The task is to find which of 13 crystals that contain silicon has a band gap of 1.382 eV, within 0.200 eV. The band gap is calculated for one candidate at a time with mBJ in VASP. The geometries were not relaxed in these calculations but taken from an earlier relaxation with HSE06.

For all candidates, the mean atomic mass is available in advance. The values are as follows.

| candidate | structure | mean atomic mass (u) |
|---|---|---|
| Cu4SiGeS6 | P1 | 45.6 |
| Ga2SiS | I-42d | 49.9 |
| Zr3Mn3Ir3SiGe2 | Imm2 | 99.0 |
| MnCu2SiS4 | Pmn2_1 | 42.3 |
| ZrMnIrSi | F-43m | 91.6 |
| Hf2SiGeO8 | I-4m2 | 48.8 |
| SiC | zinc blende | 20.0 |
| HfSiO4 | I4_1/amd | 45.1 |
| Cd2Si2AsP3 | C2 | 56.1 |
| MgSiO3 | R-3 | 20.1 |
| Zr3Mn3Ir3Si2Ge | Imm2 | 95.3 |
| Ag2HgSiTe4 | I-42m | 119.4 |
| SiPbO3 | cubic perovskite | 56.7 |

Earlier results for crystals that contain silicon show that those with a higher mean atomic mass mostly have a smaller band gap. This trend guides the choice of candidates here.

For SiC, the first candidate, the calculation gave 2.339 eV. The result exceeds the target. The next candidate is therefore MnCu2SiS4, whose mean atomic mass is higher at 42.3 u. Its result was 1.373 eV. The result matches the target of 1.382 eV, so this is the crystal that was looked for. The search took two runs.